**Searching crystals that contain cobalt for a crystal with the wanted formation energy**

The question is which of 9 crystals that contain cobalt has a formation energy of −3.1676 eV/atom, within 0.0600 eV/atom. I calculate the formation energy with r2SCAN in VASP, one candidate at a time.

We already have the mean nearest-neighbour distance for every candidate from earlier calculations. They are:

| candidate | structure | mean nearest-neighbour distance (Å) |
|---|---|---|
| La2TiCoO6 | Fm-3m | 2.1000 |
| Ti3CoSi8 | Pm-3m | 2.3239 |
| CoWPb2O6 | Fm-3m | 2.1192 |
| CoPtSi2 | Pmc2_1 | 2.2883 |
| NbCo2Pt | P4/mmm | 2.6316 |
| CoPt3Si4 | Cm | 2.3379 |
| AlInFe2Co4 | P4/nmm | 2.4964 |
| Al2CoRu | P4/mmm | 2.5095 |
| Zn2CdCo6Si3 | Cmmm | 2.3788 |

Earlier results for crystals that contain cobalt show that those with a larger mean nearest-neighbour distance mostly have a higher formation energy, and I use that to guide the choice. I start with Ti3CoSi8, which gives −0.1024 eV/atom. The value is too high. Next is La2TiCoO6, with a smaller mean nearest-neighbour distance of 2.1000 Å, and it gives −3.1435 eV/atom. This lies within the tolerance, so the search ends with this crystal after two runs.